**Identifying one of the crystals of space group Immm with a specified formation energy**

Among 10 crystals of space group Immm, a crystal with a formation energy of -0.290 eV/atom is sought, within a tolerance of 0.050 eV/atom. Each candidate is calculated in turn, with r2SCAN in VASP. Earlier calculations provide the mean nearest-neighbour distance for every candidate, as given in the following table.

| candidate | mean nearest-neighbour distance (Å) |
|---|---|
| ZrNb2CN2 | 2.212 |
| Cd5Se4S | 2.800 |
| Pd2Pt4Si2Ge | 2.470 |
| Ta2Nb3C5 | 2.232 |
| RbO | 2.167 |
| CrGe2Se2S | 2.644 |
| BiSbSe3 | 2.866 |
| Zr4TiN5 | 2.240 |
| AlMo3 | 2.657 |
| CuAg3Sn2 | 2.805 |

Previous results for crystals of space group Immm point to a common tendency, namely that a larger mean nearest-neighbour distance mostly accompanies a higher formation energy. This informs the choice.

First, AlMo3 was calculated, giving -0.112 eV/atom.

The value lies above the target. The next calculation was for CrGe2Se2S, which has a smaller mean nearest-neighbour distance (2.644 Å), and the result was -0.305 eV/atom.

This identifies the crystal in question, and no further candidates were examined.